# Tuning the maximum atomic spin moment of Li2TiCoO4 (C2/m) by share of Li replaced by Ni

This memo records a search for the share of Li replaced by Ni at which Li2TiCoO4 (C2/m) reaches a maximum atomic spin moment of 2.38 μB, give or take 0.01 μB. All runs use PBE in the unnamed plane-wave code. Runs are available only at 0, 8.33, 12.5 and 25 %.

At 0 % the result is 2.47 μB. The first run was at the end of the setting range, and its value was too high. With only one direction left, I moved to 8.33 %, which gave 2.43 μB. That step went the right way but not far enough, so I moved on to 12.5 %. It gives 2.38 μB. The result is within tolerance of the target, so no further runs are needed. Total: three runs.

For reference, I have collected all runs in the table that follows, in the order in which they were made.

```
share replaced (%)  max. spin moment of an atom (μB)
0                                               2.47
8.33                                            2.43
12.5                                            2.38
```